Our candidates are 11 films that contain silicon. The goal is an ionisation energy of 6.710 eV, within 0.100 eV. Each calculation uses PBE in CP2K and covers one crystal. The crystal structures were relaxed beforehand with a different method, PBEsol.

From earlier calculations, each candidate has a known band gap. The table collects them.

| candidate | crystal structure | film | band gap (eV) |
|---|---|---|---|
| HfSiO4(110) | I4_1/amd | 7.0 Å | 4.26 |
| Si2Ge3Sn(010) | Imm2 | 12.1 Å, H-capped | 0.69 |
| TiSiO4(100) | Cmmm | 9.4 Å | 0.75 |
| SiGe5(010) | Imm2 | 18.0 Å, H-capped | 0.59 |
| Si2Ge5C(11-20) | P3m1 | 9.4 Å | 0.17 |
| ZrSiC2(10-10) | P6_3mc | 8.5 Å | 0.21 |
| LaTaSi2O8(100) | I-4m2 | 6.9 Å | 3.19 |
| TiSiC2(10-10) | P6_3mc | 14.0 Å | 0.52 |
| Sc2TiSiO7(010) | Cm | 4.3 Å | 3.19 |
| SiGe(11-20) | P3m1 | 7.8 Å, H-capped | 1.22 |
| SiGeN2O(100) | P2_1 | 4.8 Å | 2.80 |

Among films that contain silicon, a larger band gap mostly goes with a higher ionisation energy, according to earlier results. That helps us pick the next candidate.

First candidate: Si2Ge5C(11-20). Its ionisation energy is 4.478 eV. Too low. The next candidate should have a larger band gap. We choose SiGe(11-20), whose band gap is 1.22 eV, and get 4.576 eV. The result is too low. We move to a larger band gap and take LaTaSi2O8(100) (3.19 eV). It gives 7.317 eV. A linear estimate through the last two points gives a band gap of about 2.75 eV. Among the remaining crystals, SiGeN2O(100) is nearest (2.80 eV). We get 7.051 eV. After four runs, the search stops here without a match. The results so far, read together with the rule that guided the search, put the wanted band gap between 1.22 eV and 2.80 eV. None of the untried candidates falls in that range. The closest result was for SiGeN2O(100), at 7.051 eV.